At which biaxial strain in the (0001) plane does the minimum direct gap of TiAsCl (P3m1) come to 0.916 eV, within 0.004 eV? This was answered with PBE+D3(BJ) calculations in GPAW 26.7.0. Runs were possible only at 0, +1, +2 and +3 %.

The search started at 0 %, which gave 0.880 eV. The search opened at an extreme setting. The value there was under the target, so the next run moved inward to +1 %, which yielded 0.916 eV. This was within the tolerance, and the search for 0.916 eV ended after two runs.